The question for Y2Al5BN8 (P3m1) is this: at which pressure does its minimum direct gap come to 2.430 eV, within 0.010 eV? Calculations with PBE in ABINIT will tell us. In answering this, we are restricted to the settings at which a run can be made, namely 0, 3, 6 and 9 GPa.

The first run, at 3 GPa, gives 2.334 eV.

This is too low, and a single run does not tell us which way to move, so we make a second run at 6 GPa. It gives 2.429 eV.

This meets the target of 2.430 eV within the tolerance, which brings the search to an end.